Searching crystals that contain nitrogen for a given Young's modulus

Our goal is to find, among 16 crystals that contain nitrogen, a crystal with a Young's modulus of 305.72 GPa, to within 20.00 GPa. The Young's modulus is calculated with LDA in VASP, one candidate at a time. The table below lists the formation energy for each candidate, taken from earlier calculations.

| candidate | structure | formation energy (eV/atom) |
|---|---|---|
| ZnSiN2 | P3m1 | −0.80 |
| KLi2BN2 | I4/mmm | −0.95 |
| CdGeN2 | R-3m | 0.63 |
| Ta2WN3 | R32 | −1.23 |
| LiCdN | half-Heusler | −0.17 |
| AlN | wurtzite | −1.74 |
| YScAl2N4 | P2/m | −1.74 |
| In4PN3 | P-43m | −0.07 |
| Nb2Cr2CN | P4mm | −0.72 |
| ScGaN2 | P3m1 | −1.31 |
| YSc2GaN4 | P4/mmm | −1.67 |
| GaInN2 | P3m1 | −0.43 |
| HfSi4GeN8 | R3m | −1.15 |
| ScInN2 | C2/m | −1.14 |
| Fe3RhN | Pm-3m | −0.20 |
| TaNbN2 | Pmm2 | −1.58 |

Earlier results for crystals that contain nitrogen show that those with a higher formation energy mostly have a lower Young's modulus, and we use this to guide the choice. Starting with KLi2BN2, the Young's modulus is 82.58 GPa. As the result falls short of the target, AlN, with a lower formation energy of −1.74 eV/atom, is calculated next and gives 310.74 GPa. This is the crystal we were looking for, so the search ends here.